Searching crystals of space group P-3m1 for a given maximum zone-centre phonon frequency without LO shift

I wanted one of 9 crystals of space group P-3m1 with a maximum zone-centre phonon frequency without LO shift of 621.06 cm⁻¹, within 20.00 cm⁻¹. The candidates were calculated one by one with LDA in SIESTA 5.4.2. Earlier calculations give the following mean nearest-neighbour distance for the candidates:

| candidate | mean nearest-neighbour distance (Å) |
|---|---|
| GaAg2BiO4 | 2.08 |
| PtSn2S6 | 2.52 |
| NbMoN2 | 2.17 |
| Al3Pt2 | 2.51 |
| In2SeS | 2.58 |
| SiGe | 2.39 |
| GaCu2BiO4 | 1.90 |
| GaAu2BiO4 | 2.07 |
| Mg3As2 | 2.65 |

The earlier results for crystals of space group P-3m1 point to a trend: a larger mean nearest-neighbour distance mostly goes along with a lower maximum zone-centre phonon frequency without LO shift. That's what guides the choice here.

The first calculation is for In2SeS. It gives 283.58 cm⁻¹.

That's too low, so next is a crystal with a smaller mean nearest-neighbour distance: GaAu2BiO4, at 2.07 Å. It gives 671.97 cm⁻¹.

Drawing a straight line through the previous two points, the target should be near a mean nearest-neighbour distance of 2.14 Å. The nearest remaining candidate is NbMoN2, at 2.17 Å, which gives 627.42 cm⁻¹.

It's within the tolerance, so this is the one. Total: three runs.